The task is to find the pressure at which Ga4PN3 (P-43m) has a mean nearest-neighbour distance of 1.9931 Å, allowing a deviation of 0.0030 Å. To do so, we perform calculations with PBE in Quantum ESPRESSO. Only the settings 0, 5, 10 and 15 GPa are available for the calculations.

The first run, at 0 GPa, gives 2.0579 Å. The current value is too high. From physics we expect the following: pressure usually brings the atoms closer together. Following this, we continue with 10 GPa and obtain 2.0133 Å. The last two runs define a straight line, which crosses the target at approximately 14.5 GPa. At the nearest available setting, 15 GPa, we obtain 1.9951 Å. This lies within the tolerance, and we stop the search at this point.